For InAlN2 (P3m1), the biaxial strain in the (11-20) plane giving a band gap of 0.674 eV (within 0.020 eV) is determined by PBEsol calculations in VASP 6.6.1. Only the settings -2, -1, 0, +1 and +2 % are accessible to the calculations.

The run at 0 % comes first and gives 0.932 eV.

Too high, and the direction is not yet known. A probe at +1 % gives 0.799 eV.

A linear estimate from the last two runs gives about +1.9 %. The closest setting available is +2 %, which yields 0.663 eV.

With the target of 0.674 eV met within tolerance, no further run is needed. The search took three runs.